This section determines the pressure at which the volume per atom of GaInCu2O4 (C2/m) reaches 11.835 Å³, within 0.030 Å³. The question is answered by calculations with PBEsol in the unnamed plane-wave code. Calculations can be performed only at the following settings: 0, 2.5, 5 and 7.5 GPa.

At 0 GPa, the first run produces a value of 12.258 Å³.

The result so far is too high. The relation that pressure lowers the volume per atom determines the side on which the search continues, and the calculation at 5 GPa yields 11.856 Å³.

The result is therefore close enough to the target of 11.835 Å³, and the search ends after two runs.